# A crystal with a set maximum zone-centre phonon frequency without LO shift, sought among crystals that contain mercury

Which of 11 crystals that contain mercury has a maximum zone-centre phonon frequency without LO shift of 335.78 cm⁻¹, to within 7.00 cm⁻¹? To answer this, the maximum zone-centre phonon frequency without LO shift is calculated for one candidate at a time, with Stillinger-Weber in LAMMPS.

Each candidate's bulk modulus, known from earlier work of this kind, is given in the table that follows.

| candidate | bulk modulus (GPa) |
|---|---|
| Hg4TeSe3 (Pmm2) | 48.7 |
| Hg6SeS5 (P-4m2) | 65.3 |
| Cd4HgS5 (Cm) | 62.5 |
| Hg2SeS (Cm) | 59.4 |
| Cd3Hg2Te5 (R3m) | 42.5 |
| Cd6HgTe6Se (Cm) | 44.0 |
| Cd4HgSe5 (P6_3mc) | 53.1 |
| Hg4TeSe2S (P-42m) | 52.5 |
| Hg4TeSe3 (Cm) | 48.7 |
| Zn2CdHg2Te5 (Imm2) | 46.5 |
| Zn5HgS6 (P3m1) | 77.9 |

Earlier results for crystals that contain mercury show that those with a higher bulk modulus mostly have a higher maximum zone-centre phonon frequency without LO shift. This guides the choice of the next candidate.

Starting with Hg4TeSe3 (Pmm2), we obtain a maximum zone-centre phonon frequency without LO shift of 213.07 cm⁻¹. As the result lies below the target, the next choice is Hg6SeS5, with a higher bulk modulus of 65.3 GPa. It gives 347.12 cm⁻¹. Assuming a straight line through the last two results gives an estimated bulk modulus of 63.9 GPa. Of the candidates still open, Cd4HgS5, with 62.5 GPa, is closest. It gives 378.17 cm⁻¹. This goes against the rule of thumb: Cd4HgS5 lies further from the target than before. Bulk modulus is therefore not all that matters, and we carry on. As the result lies above the target, the next choice is Hg2SeS, with a lower bulk modulus of 59.4 GPa. It gives 337.74 cm⁻¹. That matches the target, 335.78 cm⁻¹, and the search ends here.